Which of 13 crystals of space group Amm2 has a maximum zone-centre phonon frequency without LO shift of 373 cm⁻¹, within 20 cm⁻¹? We calculate the maximum zone-centre phonon frequency without LO shift for one candidate at a time. Each run uses PBE in the unnamed code. For each candidate, the bulk modulus is already known from previous calculations. The table collects them.

```
candidate    bulk modulus (GPa)
YTaPb2O6                     67
IrMoO5                      198
Sr2ZrTiO6                   123
Zr3TiN2                     179
Al4SbAs2P                    64
MgZnSi4O10                  172
Al4SbAsP2                    68
VFeB2                       265
Pd4Pt2Si2Ge                 160
Ga4SbAsP2                    62
In4SbAsP2                    49
ZnBe3O4                     168
Ga4SbAs2P                    58
```

We know something about crystals of space group Amm2 from earlier results. Their bulk modulus and maximum zone-centre phonon frequency without LO shift mostly rise together. So a candidate with a higher bulk modulus likely has a higher maximum zone-centre phonon frequency without LO shift. Al4SbAsP2 is calculated first. Its maximum zone-centre phonon frequency without LO shift is 401 cm⁻¹. The result is above the target. The next candidate should have a lower bulk modulus. We take Ga4SbAsP2, whose bulk modulus is 62 GPa. It gives 329 cm⁻¹. The last result is too low. We therefore try YTaPb2O6, whose bulk modulus of 67 GPa is higher. This gives 768 cm⁻¹. Too high. We move to a lower bulk modulus and choose Al4SbAs2P (64 GPa). The result is 379 cm⁻¹. This is the crystal we were looking for. The search stops here.